Goal: a density of 4.38 g/cm³ (within 0.03 g/cm³) for GaB3As2N2 (Pmm2), reached by changing the pressure. Calculations were done with rev-vdW-DF2 in VASP. Runs were only possible at 0, 2, 4 and 8 GPa.

The first run, at 0 GPa, gave 4.18 g/cm³. Because pressure raises the density and the last result was too low, the next setting followed directly: 4 GPa. Its run gave 4.53 g/cm³. Drawing a straight line through the last two results put the target near 2.3 GPa. The closest setting we could use was 2 GPa. It gave 4.38 g/cm³. This was close enough to 4.38 g/cm³, which ended the search after three runs.